The aim is to find the strain along [010] under uniaxial stress at which TiWO4 (Cmmm) has a volume per atom of 10.882 Å³, to within 0.009 Å³. I use PBEsol in VASP 6.6.1. I can run calculations only at the following settings: 0, +0.8, +1.6 and +2.4 %.

My first run is at +0.8 %. It gives 10.819 Å³. So far the result is too low. Because stretching a crystal usually gives it more volume, the next run used +2.4 %. It gives 10.936 Å³.

From a straight line through the last two points, the target lies at roughly +1.66 %. I use +1.6 % and get 10.876 Å³. That is within the tolerance, so the search ends here.